# The transverse strain of ZnCoTe2 (R3m) as a function of strain along [1-100] under uniaxial stress

This exercise finds the strain along [1-100] under uniaxial stress giving ZnCoTe2 (R3m) a transverse strain of 0.47 %, within 0.10 %. All runs are PBEsol calculations in VASP 6.6.1. The calculations can be set up for the following settings and no others: -3, -1.5, +1.5 and +3 %.

The first run, at −3 %, gives 1.06 %. So far the result is too high. We know that a crystal that is stretched in one direction usually shrinks across it. This points to +1.5 % as the next setting, which gives −0.51 %.

A straight line through the last two runs reaches the target at about −1.3 %. The nearest available setting is −1.5 %, which gives 0.52 %. This falls within the tolerance. The search is complete after three runs.

The table gives each of these runs in the order in which they were carried out.

```
strain (%)  transverse strain (%)
−3                           1.06
1.5                         −0.51
−1.5                         0.52
```